### Search for a target maximum gap near the Fermi level among vanadium-doped crystals

Which of 12 vanadium-doped crystals comes to a maximum gap near the Fermi level of 2.40 eV, within 0.10 eV, was determined through successive r2SCAN+D3(BJ) calculations in the unnamed plane-wave code, one candidate per run.

Earlier calculations give the change in volume per atom for each candidate, as shown below.

\begin{tabular}{lrrr}
\hline
candidate & crystal structure & defect & change in volume (\%) \\
\hline
AsPO4 & Pnma & V-doped, cell of 48 atoms & 1.71 \\
W2Se3S & P3m1 & V-doped, cell of 24 atoms & -0.76 \\
CaTiO3 & Pnma & V-doped, cell of 40 atoms & -0.39 \\
CdTe & P3\_121 & V-doped, cell of 24 atoms & -3.65 \\
LiTaO3 & R3c & V-doped, cell of 70 atoms & -0.69 \\
InSe & R3m & V-doped, cell of 28 atoms & -4.17 \\
NbGaO4 & P2/c & V-doped, cell of 48 atoms & -0.98 \\
GeO2 & rutile & V-doped, cell of 24 atoms & 0.68 \\
MoS2 & P6\_3/mmc & V-doped, cell of 24 atoms & -1.18 \\
CaTa4O11 & P6\_322 & V-doped, cell of 32 atoms & -1.25 \\
GaN & zinc blende & V-doped, cell of 32 atoms & 0.50 \\
MoSeS & P-6m2 & V-doped, cell of 24 atoms & -1.07 \\
\hline
\end{tabular}

In earlier results for vanadium-doped crystals, the change in volume per atom and the maximum gap near the Fermi level mostly rise together, and this relation guided which candidate came next. For V-doped LiTaO3, the first crystal calculated, the maximum gap near the Fermi level is 3.15 eV. Since the value exceeds the target, the next candidate is V-doped CaTa4O11, whose change in volume per atom is smaller at -1.25 %. Its result is 2.43 eV. This crystal is therefore the one that was sought, and the search ended there.